**Screening crystals that contain yttrium for a target effective hole mass**

Aim: find which of 9 crystals that contain yttrium has an effective hole mass of 0.7 mₑ, within 0.1 mₑ. The effective hole mass is calculated with mBJ in VASP, one candidate at a time. Before these calculations, the structures had been relaxed with r2SCAN.

Earlier calculations give the band gap of each candidate. The table lists them.

```
candidate            band gap (eV)
Y6Sc4GaInN12 (C2/m)           1.43
YSc2Al3N6 (P2/m)              1.68
YSc2Al3N6 (Amm2)              1.80
YScAlN3 (P3m1)                1.26
YNbO4 (P-4m2)                 2.67
YIn4N5 (I4/m)                 1.45
YScB4N6 (Cm)                  2.96
YAl2BiO6 (P-3m1)              3.22
YAl2N3 (C2/c)                 2.55
```

Earlier results for crystals that contain yttrium show a trend. Those with a larger band gap mostly have a larger effective hole mass. This guides the choice of candidates.

1. Run 1 is for YScB4N6. It gives 1.0 mₑ.
2. Above the target. Next candidate: YAl2N3, with a smaller band gap of 2.55 eV. Result: 0.7 mₑ.

This crystal meets the target. The search is complete.